Crystals of three elements: locating a crystal with a chosen transverse speed of sound

This search covers 15 crystals of three elements. We seek a transverse speed of sound of 3.36 km/s within 0.10 km/s. Each candidate is calculated in turn with SevenNet-0 in SevenNet. Earlier calculations give the volume per atom of each candidate:

| candidate | structure | volume per atom (Å³) |
|---|---|---|
| Pd3GePb2 | R-3m | 19.69 |
| CdAl2O4 | Cmcm | 9.79 |
| Ti3TaC4 | Pm-3m | 10.48 |
| HfTiN2 | Pmmn | 10.73 |
| HfZnO3 | R3c | 11.83 |
| Si5GeSn2 | Cmm2 | 23.89 |
| KInPt | half-Heusler | 27.91 |
| Ta2NbN3 | P-6 | 11.65 |
| CdPbSe2 | P4/mmm | 27.00 |
| Ta3Nb2N5 | P-6m2 | 11.01 |
| AlCuAg | half-Heusler | 17.46 |
| Cd2SnSe3 | P-3m1 | 25.10 |
| MgHfO3 | R-3 | 11.71 |
| AgHF2 | R-3m | 14.48 |
| TaVSi4 | C2/m | 13.89 |

For crystals of three elements, volume per atom and transverse speed of sound mostly move in opposite directions in earlier results. A larger volume per atom therefore suggests a lower transverse speed of sound.

1. The search begins with AlCuAg, which gives 1.37 km/s.
2. Since this is too low, a crystal with a smaller volume per atom is taken next: CdAl2O4, with a volume per atom of 9.79 Å³, which gives 3.30 km/s.

It meets the target within the tolerance. The search ends after two runs.